## Finding the strain along [100] under uniaxial stress that gives VMnP2 (Pmn2_1) its wanted volume per atom

Calculations with AM05 in SIESTA tell us at which strain along [100] under uniaxial stress the volume per atom of VMnP2 (Pmn2_1) equals 11.921 Å³ within 0.009 Å³. Only the settings -3, -2, -1 and 0 % are available for a run, and the search stays within them.

At -3 %, the first calculation yields 11.802 Å³. At this point the value is too low. The next run uses -2 %, because stretching a crystal usually gives it more volume, and it gives 11.861 Å³.

From a straight line through the last two points, the target lies at about -1.0 %. The nearest setting, -1 %, gives 11.922 Å³. That is close enough to the target of 11.921 Å³, and the search ends here.